**Density of ZrHf2TiN4 (C2/m) as a function of strain along [100] under uniaxial stress**

r2SCAN calculations with VASP 6.6.1 locate the strain along [100] under uniaxial stress giving ZrHf2TiN4 (C2/m) a density of 10.241 g/cm³ (tolerance 0.010 g/cm³). The accessible settings are restricted to -2, -1, 0, +1 and +2 %.

A first calculation at 0 % yields 10.198 g/cm³. The current value is too low, and stretching a crystal usually lowers its density. The search therefore moves to −2 %, with 10.293 g/cm³.

From a straight line through the last two points, the target lies near −0.9 %. The run at −1 %, closest to it, yields 10.245 g/cm³. This meets the target of 10.241 g/cm³ within tolerance, ending the search after three runs.

Runs are summarized below in the sequence in which they were carried out.

```
strain (%)  density (g/cm³)
0                    10.198
−2                   10.293
−1                   10.245
```